### Thickness of a film with (010) faces as a control on the mean nearest-neighbour distance of FeCo (Cmmm)

For FeCo (Cmmm), the question is which thickness of a film with (010) faces yields a mean nearest-neighbour distance of 2.428 Å within 0.002 Å. Calculations with PBE, carried out in Quantum ESPRESSO, provide the answer. Calculations are available only at the following settings: 4, 8.1, 12.1 and 16.1 Å.

A first calculation at 16.1 Å gives a value of 2.435 Å. Starting from an end setting, the search obtained a value above the target, so only settings on the opposite side remain under consideration. Of these, 12.1 Å is taken next and gives 2.429 Å. This result, 2.429 Å at 12.1 Å, is within the tolerance, so 12.1 Å is the answer.